## Finding the biaxial strain in the (0001) plane that gives MgCdS2 (R-3m) a chosen minimum direct gap

What biaxial strain in the (0001) plane brings the minimum direct gap of MgCdS2 (R-3m) to 3.30 eV? We accept anything within 0.01 eV and find it with PBE0@PBE calculations in GPAW 26.7.0. Before any of this, the structures had already been relaxed with PBE. The list of possible settings is short: -1.5, -0.75, 0, +0.75 and +1.5 %. Nothing outside that list can be run.

We begin at 0 %, which gives 3.21 eV. Too low so far, and one run doesn't tell us the direction. We try +1.5 % next and get 3.10 eV. A straight line through the last two runs reaches the target at about -1.23 %. The nearest setting we can use is -1.5 %, and it gives 3.31 eV. That is within the tolerance, and the search stops after three runs.